The question is which of these 11 films that contain magnesium has an electron affinity of 2.479 eV, within 0.070 eV. The electron affinity is calculated with LDA in CP2K 2026.2, one candidate at a time. These runs start from structures that had already been relaxed with r2SCAN.

For each candidate, the band gap from earlier calculations is as follows.

| candidate | crystal structure | film | band gap (eV) |
|---|---|---|---|
| MgTiO3(0001) | R-3 | 9.2 Å | 3.6 |
| Mg3Se2S(10-10) | P-3m1 | 9.8 Å | 0.4 |
| Mg2Ge(111) | antifluorite | 7.4 Å | 0.7 |
| MgO(110) | rock salt | 19.3 Å | 2.0 |
| MgTe(11-20) | wurtzite | 11.4 Å | 2.5 |
| MgCdSe2(11-20) | R-3m | 7.9 Å | 0.4 |
| MgCd2C3N6(010) | C2/m | 5.2 Å | 2.1 |
| MgSnAs2(110) | I-42d | 10.8 Å | 0.8 |
| MgZn2Te3(11-20) | P3m1 | 6.5 Å | 1.8 |
| MgS2(11-20) | R-3m | 5.9 Å | 0.8 |
| MgCdTe2(11-20) | P3m1 | 6.9 Å | 2.1 |

Among films that contain magnesium, a larger band gap has mostly gone with a smaller electron affinity in earlier results, so the next candidate is chosen accordingly.

1. For Mg2Ge(111), the first candidate, the result is 2.732 eV.
2. The result is above the target, so I moved to a crystal with a larger band gap, namely MgSnAs2(110) at 0.8 eV. It gives 4.465 eV.
3. The result for MgSnAs2(110) moved away from the target, against the rule of thumb, so the band gap is not all that matters here. The search goes on. To bring the value down, the next candidate has a larger band gap: MgTiO3(0001) (3.6 eV). The result is 2.457 eV.

This is close enough to 2.479 eV, and the search ends here after three runs.